Question: which of the 11 crystals that contain caesium reaches a formation energy of −0.8329 eV/atom, within 0.0700 eV/atom? It is answered by calculating one candidate at a time with PBE in VASP. For all candidates, the mean atomic mass is given below:

\begin{tabular}{lrr}
\hline
candidate & structure & mean atomic mass (u) \\
\hline
CsSrNbWO6 & F-43m & 59.33 \\
Cs4HI2F & Cmmm & 100.68 \\
CsLaZrHfO6 & Cm & 63.75 \\
CsRbHgPdI6 & I-4m2 & 128.68 \\
Cs2CdPbBr5Cl & P4/mmm & 102.04 \\
CsRbLu2Se4 & C2/m & 110.53 \\
CsRbPdBiAs & Amm2 & 121.74 \\
CsNb2InO7 & P4/mmm & 49.59 \\
Cs3RbF4 & Cmmm & 70.02 \\
CsK3Br4 & Im-3m & 71.23 \\
Cs2Au2I5Br & Fmm2 & 137.42 \\
\hline
\end{tabular}

Guide for the choice: in earlier results for crystals that contain caesium, the formation energy is mostly higher where the mean atomic mass is higher.

First comes Cs3RbF4. Its formation energy is −2.6456 eV/atom. The result lies below the target, so CsRbHgPdI6, whose mean atomic mass is higher at 128.68 u, is tried. It gives −0.8843 eV/atom. Here the crystal meets the target of −0.8329 eV/atom, and no further candidates need checking.